For 10 crystals that contain sulfur, the question is which one reaches a longitudinal speed of sound of 3.5 km/s within 0.1 km/s. One candidate after another is calculated with PET-OMAD-S, using UPET.

The mean atomic mass is already known for every candidate and is listed below.

| candidate | structure | mean atomic mass (u) |
|---|---|---|
| Zn3Cd3TeS5 | P3m1 | 68.44 |
| NaLi4Ag3S4 | P-43m | 41.88 |
| HgS | P6_3mc | 116.33 |
| Pb5Se3S2 | C2/m | 133.70 |
| HgSnTeS | Pmm2 | 119.74 |
| Mg2Zn3SeS4 | R3m | 45.20 |
| ZnWS4 | P2/c | 62.91 |
| Zn2Cu4SiGeS8 | C2 | 46.38 |
| InAgS2 | I-42d | 71.70 |
| Li3PSe2S2 | P-42m | 34.23 |

Previous results show a trend within crystals that contain sulfur: a higher mean atomic mass mostly goes with a lower longitudinal speed of sound. The search uses this to choose. The search starts with NaLi4Ag3S4, whose longitudinal speed of sound is found to be 4.3 km/s. Because the last result is too high, InAgS2 is chosen next for its higher mean atomic mass, 71.70 u. It yields 4.0 km/s. According to a linear estimate from the last two results, the target corresponds to a mean atomic mass of about 121.40 u. The nearest remaining candidate is HgSnTeS, at 119.74 u, which yields 2.7 km/s. A lower mean atomic mass is needed after this low result, and HgS, at 116.33 u, is calculated next, giving 3.2 km/s. The search ended without a match. Based on the results gathered and the rule that guided the search, the wanted crystal was expected to have a mean atomic mass between 71.70 u and 116.33 u, yet none of the untried candidates fell within that range. The closest result was that of HgS, at 3.2 km/s.